Using r2SCAN in VASP 6.6.1, I searched for the strain along [001] under uniaxial stress that brings the volume per atom of RbKCa2F6 (Fm-3m) to 17.931 Å³, within 0.020 Å³. The settings are limited to 0, +1, +2 and +3 %, so any run has to use one of them.

The first run, at 0 %, gave 17.543 Å³. The value so far is too low. Since stretching a crystal usually gives it more volume, I moved to +2 %, which gave 17.799 Å³. The last two runs put the target at about +3.0 % on a straight line. At +3 %, the nearest available setting, I got 17.927 Å³. Since this lies within the tolerance, no further runs were needed. The search took three runs in total.